This section determines the biaxial strain in the (100) plane at which the density of TiMo7 (Cmmm) equals 9.58 g/cm³ to within 0.01 g/cm³, using SevenNet-l3i5 calculations in SevenNet. Calculations can be carried out only at -3, -2, -1 and 0 %.

Starting at 0 %, the calculation returns 9.36 g/cm³.

The current value is too low. It is known that stretching a crystal usually lowers its density. The search therefore moves to -2 %, which yields 9.51 g/cm³.

A linear estimate from the last two runs gives about -2.9 %. Since -3 % is the nearest available setting, it is used next, yielding 9.58 g/cm³.

The result is within the tolerance, so the search is complete after three runs.